This brief seeks the share of Nb replaced by Ta that brings the lattice parameter a of NbAlO4 (Cmmm) to 6.4623 Å within 0.0008 Å, using MACE-MPA-0 in MACE. Calculations are restricted to 0, 25, 50, 75 and 100 %, with no values in between.

The first run, at 0 %, gives 6.4709 Å.

Too high at the first, end-of-range setting. That leaves settings on one side only. The next, 50 %, gives 6.4622 Å. That meets the target of 6.4623 Å within the tolerance, and the search stops after two runs.